The goal here is to find the pressure at which CaS (rock salt) has a volume per atom of 22.5 Å³, within 0.1 Å³. We answer this with PBE, using Quantum ESPRESSO. The set of allowed settings is limited to 0, 1, 2, 3 and 4 GPa.

We start at 0 GPa. This gives 23.3 Å³. We know that pressure lowers the volume per atom. With the current value too high, this points to 1 GPa as the next setting, which gives 22.9 Å³.

From the last two runs, a linear estimate gives about 2.0 GPa. The run at 2 GPa, the nearest setting available, yields 22.5 Å³. This meets the tolerance, and the search finishes.